# Steering the density of ZnO (wurtzite) with the biaxial strain in the (10-10) plane

At what biaxial strain in the (10-10) plane does the density of ZnO (wurtzite) reach 5.78 g/cm³, within 0.01 g/cm³? Calculations with r2SCAN in the unnamed code answer the question. Runs were possible at a fixed set of values, namely -3, -2, -1 and 0 %.

At 0 %, the first calculation yields 5.72 g/cm³.
The value stands too low at this point. Because stretching a crystal usually lowers its density, the right move is clear. The search goes to -1 %. There it finds 5.77 g/cm³.
It lies within the tolerance of the target. No further run is needed.